Crystal selection by elastic constant C11 among crystals that contain sulfur

Among 13 crystals that contain sulfur, a crystal with an elastic constant C11 of 96.50 GPa (tolerance 2.00 GPa) is sought. Each candidate is calculated separately with PET-MAD-S 1.6 in UPET 0.3.1.

Values of volume per atom for all candidates are available from earlier calculations and are given in the table.

\begin{tabular}{lr}
\hline
candidate & volume per atom (Å³) \\
\hline
Zn2Cd2HgS5 (R3m) & 23.11 \\
InS (rock salt) & 22.39 \\
Hg4TeS3 (P3m1) & 28.31 \\
Zn5Cd2S7 (R3m) & 21.14 \\
TlAgS2 (I-42d) & 25.67 \\
Li2MoGeS6 (R-3) & 17.61 \\
Ge2SnS3 (P-3m1) & 21.48 \\
Ag2S (Pn-3m) & 26.62 \\
MgHgS2 (P4/mmm) & 19.70 \\
Sb2CS (R3m) & 20.51 \\
Pb3Se2S (P-3m1) & 28.61 \\
Hg5Te2Se2S (R3m) & 31.29 \\
MgZn3HgS5 (R3m) & 21.41 \\
\hline
\end{tabular}

For crystals that contain sulfur, earlier results indicate that volume per atom and elastic constant C11 mostly move in opposite directions: a larger volume per atom goes with a lower elastic constant C11. This relation is used to select candidates.

The first candidate is Zn2Cd2HgS5. Its elastic constant C11 is 86.37 GPa.

Since the value falls short of the target, the search moves to a smaller volume per atom. Zn5Cd2S7, at 21.14 Å³, gives 103.71 GPa.

A straight line through the last two results puts the target at a volume per atom of about 21.96 Å³. Of the remaining candidates, InS (22.39 Å³) comes nearest. It gives 97.33 GPa.

This crystal meets the criterion, which concludes the search.